This search identifies, among 13 crystals that contain gold, a crystal whose density equals 11.952 g/cm³ within 0.300 g/cm³, calculating one candidate at a time (PBE, VASP). Each candidate's mean atomic mass is available beforehand:

```
candidate       structure  mean atomic mass (u)
AuPd3          Cu3Au type                   129
AgAu4Sb             P-6m2                   170
AlAuO2           P6_3/mmc                    64
Li2AuF3            I4/mmm                    45
Ca2InAuO4          P4/mmm                    57
InCuAu2Bi            P3m1                   156
Zn3Au               Fm-3m                    98
CuAgAuSn            F-43m                   122
CsLiAu2S2            C2/m                   100
K8Ag2Au2Bi3Sb          Cm                   104
Zn3Au                R-3m                    98
AuIrGe2            Pmn2_1                   134
YAuTe2                R3m                   135
```

The choice is guided by earlier results for crystals that contain gold: those with a higher mean atomic mass mostly have a higher density.

The first candidate, AlAuO2, gives 9.264 g/cm³.

The result falls short of the target. Next is Zn3Au (R-3m), with a higher mean atomic mass of 98 u, which yields 10.232 g/cm³.

A straight line through the last two results puts the target at a mean atomic mass of about 158 u. Of the remaining candidates, InCuAu2Bi (156 u) comes nearest and gives 11.884 g/cm³.

With this result, the crystal matching 11.952 g/cm³ is found.